**Search over share of In replaced by Mg for a chosen mean nearest-neighbour distance of In3Sn (Cmmm)**

The aim was to find the share of In replaced by Mg at which the mean nearest-neighbour distance of In3Sn (Cmmm) reached 3.2433 Å, within 0.0090 Å. Calculations with PBE in the unnamed plane-wave code were used. Runs were possible only at 0, 33.3, 66.7 and 100 %.

The first run, at 0 %, gave 3.3537 Å.
The search opened at an extreme setting. The value there exceeded the target, so the next run moved inward to 66.7 %, which yielded 3.1972 Å.
A straight line through the last two runs reached the target at about 47 %. The nearest available setting, 33.3 %, gave 3.2450 Å.
That met the target of 3.2433 Å within the tolerance, which closed the search.